Biaxial strain in the (110) plane required for a given in-plane stress of Ti2SnPbO6 (P4mm)

The task is to determine the biaxial strain in the (110) plane at which the in-plane stress of Ti2SnPbO6 (P4mm) reaches -1.0 GPa, within 0.2 GPa. This is addressed by calculations with PET-OMAD-S in UPET. Calculations are available only at the following settings: -1.5, -0.75, +0.75 and +1.5 %.

The first run, at +1.5 %, gives 1.8 GPa. With the result too high, the next setting is chosen on the side indicated by physics: more stretching needs more tensile stress. The run at +0.75 % returns 0.9 GPa. Using a linear estimate from the last two runs, the target lies at about -0.83 %. The nearest available setting, -0.75 %, gives -1.0 GPa. This is within the tolerance of the target, and the search ends.

The following table records all runs described above, in chronological order.

```
strain (%)  in-plane stress (GPa)
1.5                           1.8
0.75                          0.9
-0.75                        -1.0
```